Which of 10 crystals that contain indium has a volume per atom of 13.5 Å³, within 0.7 Å³? We calculated the volume per atom for one candidate at a time with HISS in the unnamed code. The mean atomic mass is already known for each candidate:

\begin{tabular}{lrr}
\hline
candidate & structure & mean atomic mass (u) \\
\hline
ScIn3C3 & P6\_3/mmc & 61 \\
LuIn3C3 & P6\_3/mmc & 79 \\
LiInSe2 & I4\_1/amd & 70 \\
In6BSb7 & R3 & 111 \\
YIn3C3 & P6\_3/mmc & 67 \\
InAg5 & P-62m & 109 \\
GaIn6P7 & R3 & 70 \\
InPd5 & P-62m & 108 \\
In2BiAs & P-4m2 & 128 \\
AlGa4InN6 & Cmmm & 42 \\
\hline
\end{tabular}

The choice is guided by earlier results for crystals that contain indium: in these, a higher mean atomic mass usually comes with a larger volume per atom.

The search starts with LiInSe2, giving 21.7 Å³. Above the target, hence a lower mean atomic mass: AlGa4InN6, with 42 u, gives 9.6 Å³. A linear estimate from the last two points suggests a mean atomic mass near 51 u. The closest remaining candidate is ScIn3C3, at 61 u, giving 15.1 Å³. No crystal was found. On the evidence gathered and the rule steering the search, the mean atomic mass ought to lie between 42 u and 61 u, and no untried candidate has a mean atomic mass in that range. The best result was ScIn3C3's, at 15.1 Å³.